The target is a mean nearest-neighbour distance of 1.9676 Å for Hf3TiO8 (I-42m), with a tolerance of 0.0010 Å. The setting varied is pressure. Each run is a PBEsol calculation in Quantum ESPRESSO. The settings that can be computed are 0, 4, 8, 12 and 16 GPa.

The first calculation is done at 0 GPa. It gives 1.9738 Å. So far the result is too high. Since pressure usually brings the atoms closer together, the search moves to 8 GPa. The value there is 1.9629 Å. The last two points, joined by a straight line, meet the target at about 4.6 GPa. The closest setting on offer is 4 GPa. There the value is 1.9681 Å. That is within the allowed distance from 1.9676 Å. The search is complete.